Which biaxial strain in the (100) plane brings BaSrZrNbO6 (P4mm) to the desired density

The question was at which biaxial strain in the (100) plane the density of BaSrZrNbO6 (P4mm) comes to 6.184 g/cm³, within 0.020 g/cm³. I answered it by calculations with PET-OMAD-S in UPET. Only the settings -2.4, -1.2, 0, +1.2 and +2.4 % can be run, and no values in between.

A first run at 0 % gave a value of 6.073 g/cm³.

It is known that stretching a crystal usually lowers its density. As the value was too low, the next run used -1.2 %, and the result was 6.185 g/cm³.

With this result the target is met within the tolerance, after two runs.

If one interpolates between the runs, a value of exactly 6.184 g/cm³ corresponds to about -1.19 %.